## Finding the right thickness of a hydrogen-capped film with (110) faces for the ionisation energy of GeSn (zinc blende)

We looked for the thickness of a hydrogen-capped film with (110) faces that brings the ionisation energy of GeSn (zinc blende) to 4.759 eV, with a tolerance of 0.020 eV, using r2SCAN in VASP 6.6.1. The structures we used were relaxed beforehand with a different method, PBEsol. Our choice was restricted to the settings we could actually run, which were 4.3, 6.5, 8.6 and 10.8 Å.

The first run, at 4.3 Å, gives 5.038 eV. The value from the first run, at the extreme setting, was too high. With only one direction left to go, we moved on to 8.6 Å. This run gave 4.626 eV. With the target between the values at 4.3 Å and 8.6 Å, the obvious next step is 6.5 Å, which lies in between: 4.754 eV. This meets the target of 4.759 eV within the tolerance, which ends the search.